Which of 10 crystals of two elements has a volume per atom of 8.5 Å³, within 0.5 Å³? The volume per atom is calculated with r2SCAN+rVV10 in VASP, one candidate at a time.

Below, each candidate is listed with its known mean atomic mass.

| candidate | mean atomic mass (u) |
|---|---|
| ZrV2 (cubic Laves) | 64.4 |
| MoBr3 (P6_3/mcm) | 83.9 |
| CdS (NiAs type) | 72.2 |
| NiO2 (rutile) | 30.2 |
| SiGe5 (P3m1) | 65.2 |
| NbC (rock salt) | 52.5 |
| RuSe4 (C2/m) | 83.4 |
| Sn3C (P3m1) | 92.0 |
| PdS (P4_2/mmc) | 69.2 |
| SiGe (P3m1) | 50.4 |

Among crystals of two elements, a higher mean atomic mass has mostly gone with a larger volume per atom in earlier results. The search uses this to pick the next candidate. The first candidate is PdS, with a volume per atom of 18.6 Å³. With the value too high, the next candidate is SiGe, with a lower mean atomic mass (50.4 u). It yields 21.3 Å³. The result for SiGe moved away from the target, against the rule of thumb. So the mean atomic mass is not all that counts, and the search goes on. Since the value is above the target, NiO2 is chosen for its lower mean atomic mass of 30.2 u. Its result is 8.7 Å³. This is the crystal sought. The search took three runs.